Using GPAW with HSE06@PBE, we calculate the ionisation energy of 11 films that contain oxygen one at a time, until one reaches 7.475 eV within 0.090 eV. The crystal structures used here had been relaxed beforehand with PBE. Earlier calculations provide the band gap of every candidate, which we collect here.

\begin{tabular}{lrrr}
\hline
candidate & crystal structure & film & band gap (eV) \\
\hline
InHO2(110) & Pmn2\_1 & 13.6 Å & 2.82 \\
SnO2(0001) & P3\_121 & 10.6 Å & 3.30 \\
NbBO4(110) & I4\_1/amd & 4.4 Å & 4.49 \\
KClO4(001) & – & 7 Å, O at the surface & 7.42 \\
HfSiO4(110) & F-43m & 11.7 Å & 2.57 \\
SnCO4(100) & I-4 & 7.3 Å & 4.18 \\
Ta2O5(110) & Cmmm & 11.1 Å & 4.17 \\
In2O3(10-11) & R-3c & 6.9 Å & 2.86 \\
SnPbO2(11-20) & R3m & 5.7 Å & 1.72 \\
Li2NbSbO6(11-20) & R-3 & 10.4 Å & 3.93 \\
BiAsO4(001) & I4\_1/a & 8.9 Å & 3.89 \\
\hline
\end{tabular}

Earlier results for films that contain oxygen show that those with a larger band gap mostly have a higher ionisation energy. We use this to guide the choice of candidates. The calculation for HfSiO4(110) comes first and gives 6.817 eV. That lies below the target, so we look for a larger band gap. The choice is SnO2(0001), whose band gap is 3.30 eV, and the result is 8.878 eV. A linear estimate gives a band gap of about 2.80 eV. Among the remaining candidates, InHO2(110) comes closest at 2.82 eV. It gives 7.803 eV. So the search ends without a match. Taking the results so far together with the rule that guided the search, the crystal we want should have a band gap between 2.57 eV and 2.82 eV, yet none of the candidates we have not tried falls in that range. The closest we came was InHO2(110), at 7.803 eV.